The share of B replaced by Ga required for the density of states near the Fermi level of Ru2B3 (P6_3/mmc) to reach 0.309 states/eV per atom, within a tolerance of 0.005 states/eV per atom, is located by a series of PBEsol runs in the unnamed plane-wave code. The accessible settings were limited to 0, 2.38, 4.17 and 16.67 %, and no intermediate values were considered.

At 2.38 %, a value of 0.209 states/eV per atom is obtained. The result is too low. Since a single run does not indicate which direction to take, a further calculation at 4.17 % is made, yielding 0.224 states/eV per atom.

A linear estimate from the last two runs places the target near 14.3 %, so the closest available setting, 16.67 %, is used next and yields 0.308 states/eV per atom. This result is within the tolerance, so the search was concluded.